# Finding the biaxial strain in the (001) plane that sets the minimum direct gap of LiC (Immm)

For LiC (Immm), we search for the biaxial strain in the (001) plane that gives a minimum direct gap of 3.419 eV within 0.010 eV. The runs use PBEsol in ABINIT 10.8.3. Calculations are available only at -0.8, 0, +0.8 and +1.6 %.

The search begins at +0.8 %, with a result of 3.493 eV. This exceeds the target. A single run gives no direction. At -0.8 %, the result is 3.354 eV. Drawing a straight line through the last two results points to about -0.05 %. At the nearest setting, 0 %, the result is 3.424 eV. It matches the target of 3.419 eV within the tolerance. No further runs are needed.